## Which of the crystals of space group I4/mmm has the wanted maximum zone-centre phonon frequency without LO shift

We seek, among 12 crystals of space group I4/mmm, a crystal whose maximum zone-centre phonon frequency without LO shift is 221 cm⁻¹, to within 10 cm⁻¹. Candidates are calculated one after another with SevenNet-0 in SevenNet 0.13.0. The following table gives the volume per atom of the candidates. The values come from earlier calculations.

```
candidate    volume per atom (Å³)
Sr2MoO4                     14.96
CdPb2F6                     16.14
Ge2SnO3                     17.15
Co2PtSi6                    13.88
Ca2PdCl2O2                  17.41
Cs2Sr2BrCl5                 38.51
ZrCo2Si2                    13.59
Sc2CuS4                     18.81
Y2CuS4                      20.38
Ge                          25.16
Lu2MgO4                     11.67
La2CuS4                     21.86
```

Among crystals of space group I4/mmm, a larger volume per atom has in earlier results mostly gone together with a lower maximum zone-centre phonon frequency without LO shift. The search draws on this tendency.

1. A first calculation for Sr2MoO4 gives a maximum zone-centre phonon frequency without LO shift of 557 cm⁻¹.
2. The value lies above the target. A larger volume per atom is called for, and Ge, at 25.16 Å³, gives 228 cm⁻¹.

The tolerance is satisfied. The search ends with this crystal.